Choice of the strain along [0001] under uniaxial stress for a wanted maximum zone-centre phonon frequency without LO shift in GaAlN2 (P3m1)

The task is set for GaAlN2 (P3m1). At which strain along [0001] under uniaxial stress does its maximum zone-centre phonon frequency without LO shift come to 707.7 cm⁻¹, within 1.0 cm⁻¹? Calculations with PBE in Quantum ESPRESSO 7.5 are used to answer this. No settings other than -2.25, -1.5, -0.75 and 0 % can be used for the runs.

The starting point is 0 %. There, 687.5 cm⁻¹ is found.

Too low a value was returned by the first run. That run had been made at an extreme setting. For this reason the remaining candidates all lie on one side, and −0.75 % is taken next. The result is 694.7 cm⁻¹.

A straight line through the last two results points to about −2.10 %. The closest available setting, −2.25 %, gives 707.7 cm⁻¹.

This lies within the tolerance of the target. The search is finished after three runs.